## Selection from crystals that contain germanium by maximum zone-centre phonon frequency without LO shift

Which of 9 crystals that contain germanium has a maximum zone-centre phonon frequency without LO shift of 727.34 cm⁻¹, within 10.00 cm⁻¹? We calculate the maximum zone-centre phonon frequency without LO shift one candidate at a time with SevenNet-l3i5 in SevenNet.

For each candidate, the volume per atom is known from earlier calculations and is listed below.

```
candidate  structure  volume per atom (Å³)
HfGeO4         P-4m2                10.841
CuGeO2        Cmc2_1                12.266
Mn3Fe3Ge2       R-3m                11.847
CoPdGe2         P2_1                14.512
Ir8Si7Ge          R3                13.659
MgZnAgGe       F-43m                18.361
NiPtGe      P6_3/mmc                13.613
PdPtSiGe      Pmc2_1                16.026
Mo2GeSn         P3m1                20.657
```

Earlier results for crystals that contain germanium show that a larger volume per atom mostly goes with a lower maximum zone-centre phonon frequency without LO shift, which guides the choice of candidates. Starting with NiPtGe, we obtain a maximum zone-centre phonon frequency without LO shift of 244.81 cm⁻¹. This is too low, so a crystal with a smaller volume per atom follows: HfGeO4, with 10.841 Å³. It gives 725.77 cm⁻¹. The search concludes with this crystal, which matches the target.